To find the biaxial strain in the (001) plane at which HfSiO4 (I4_1/amd) has a mean nearest-neighbour distance of 1.7036 Å (within 0.0007 Å), I ran r2SCAN-L calculations in VASP. We can run the calculations at -1, -0.5, 0, +0.5 and +1 % and at no other setting.

Starting at 0 %, the result is 1.7067 Å. So far the value is too high. The next setting follows from the fact that stretching a crystal usually moves its atoms apart, which points to -1 %. Its result is 1.6999 Å. The straight line through the two most recent points crosses the target at about -0.46 %. Running at -0.5 %, the nearest option, gives 1.7033 Å. This is close enough to 1.7036 Å, and the search ends after three runs.